The question is which of 9 crystals that contain copper has a formation energy of -1.43 eV/atom, within 0.05 eV/atom. I calculate the formation energy for one candidate at a time with MACE-MPA-0 in MACE. From earlier calculations I already have the mean nearest-neighbour distance for every candidate:

| candidate | structure | mean nearest-neighbour distance (Å) |
|---|---|---|
| CuAu2Sn | Heusler | 2.8708 |
| CeCu2BiSe2O2 | P4mm | 2.4344 |
| CdCu2SiSe4 | I-4 | 2.4109 |
| TiZnNiCu | P4mm | 2.5420 |
| Cu2AgAuSn2 | I4mm | 2.7306 |
| AlGa2In3Cu6O12 | P-31m | 1.9232 |
| CsCuH4SO5 | Cm | 1.4533 |
| InCuSnO4 | Pmc2_1 | 2.1195 |
| NiCu5 | P-6m2 | 2.5398 |

Guide for the search: among crystals that contain copper, earlier results show that a larger mean nearest-neighbour distance mostly comes with a higher formation energy.

Run 1: TiZnNiCu, with a formation energy of -0.21 eV/atom. Since the result exceeds the target, I choose AlGa2In3Cu6O12, with a smaller mean nearest-neighbour distance of 1.9232 Å. It yields -1.43 eV/atom. This is the crystal sought. The search is complete.